### Screening films that contain lead for a chosen ionisation energy

The task is to find which of 11 films that contain lead has an ionisation energy of 4.69 eV, within 0.03 eV. The ionisation energy is calculated one candidate at a time with r2SCAN in VASP 6.6.1.

Previous calculations provide the mean nearest-neighbour distance of all candidates, as follows:

| candidate | crystal structure | film | mean nearest-neighbour distance (Å) |
|---|---|---|---|
| CdPbSeS(11-20) | R3m | 4.0 Å | 2.5939 |
| Ca2PbO4(010) | Pbam | 14.6 Å | 2.2129 |
| MgPbSe2(11-20) | R-3m | 8.1 Å | 2.6371 |
| Pb2SeS(100) | Pmn2_1 | 8.6 Å | 2.7981 |
| Pb2TeSe(110) | P4mm | 6.3 Å | 2.8850 |
| PbO2(001) | rutile | 8.5 Å | 2.1015 |
| ZnPbS2(11-20) | R3m | 3.9 Å | 2.3627 |
| PbSnS2(010) | Amm2 | 10.2 Å | 2.5850 |
| Sn2Pb3S5(010) | C2/m | 5.8 Å | 2.6026 |
| Pb4TeSe2S(001) | C2/m | 21.3 Å | 2.9147 |
| PbSe(110) | rock salt | 11.0 Å | 2.9667 |

Earlier results for films that contain lead show that those with a larger mean nearest-neighbour distance mostly have a lower ionisation energy. That gives a sensible way to choose which candidate to try.

The search begins with Pb2TeSe(110). Its ionisation energy is 4.61 eV. That is too low, so the next candidate should have a smaller mean nearest-neighbour distance: MgPbSe2(11-20), with a mean nearest-neighbour distance of 2.6371 Å. It gives 5.32 eV. That is too high, so the next candidate should have a larger mean nearest-neighbour distance: Pb2SeS(100), with a mean nearest-neighbour distance of 2.7981 Å. It gives 4.70 eV. This crystal is the answer, since its result is within the tolerance of the target.